# Finding the biaxial strain in the (0001) plane at which Mg3BiSb (P3m1) reaches a target strain normal to the plane

Goal: find the biaxial strain in the (0001) plane that gives Mg3BiSb (P3m1) a strain normal to the plane of 0.5 %, to within 0.1 %. Method: PBEsol in VASP 6.6.1. Only -1.6, -0.8, +0.8 and +1.6 % can be used as settings.

First run: +1.6 %. Result: -1.0 %. The value so far is too low. Since a crystal that is stretched in a plane usually gets thinner across it, the next setting is -0.8 %. It gives 0.5 %. This is within the tolerance. The search ends after two runs.